Target: a band gap of 4.636 eV for AlBN2 (P3m1), within 0.010 eV. The setting varied is strain along [11-20] under uniaxial stress, and the band gap is calculated with r2SCAN using GPAW. Before these calculations, all structures were relaxed using PBEsol. Only the following settings can be checked: -3, -2, -1 and 0 %.

At 0 %, the starting point, the result is 4.788 eV.

Too high at the extreme setting means every candidate left lies on one side of it. The next run uses -1 % and returns 4.714 eV.

Drawing a straight line through the last two results puts the target near -2.1 %. At -2 %, the nearest setting available, the result is 4.632 eV.

Since this is within tolerance, the search ends after three runs.